The thickness of a film with (11-20) faces at which the mean nearest-neighbour distance of NiAs (NiAs type) equals 2.356 Å, to within 0.002 Å, is found by calculations in the unnamed code with PBE. Runs can be carried out at 3.6, 5.5, 7.3 and 9.1 Å and at no other setting.

The first run, at 9.1 Å, gives 2.361 Å. The first run lies at a limit of the range, and its result is too high. Only one direction is left. The run at 5.5 Å gives 2.348 Å.

The results at 5.5 Å and 9.1 Å bracket the target. A run at 7.3 Å, which lies between them, gives 2.355 Å. This meets the target 2.356 Å within the tolerance. The search ends, having taken three runs.

The complete sequence of runs is given in the following table.

```json
[
  {"thickness (Å)": 9.1, "mean nearest-neighbour distance (Å)": 2.361},
  {"thickness (Å)": 5.5, "mean nearest-neighbour distance (Å)": 2.348},
  {"thickness (Å)": 7.3, "mean nearest-neighbour distance (Å)": 2.355}
]
```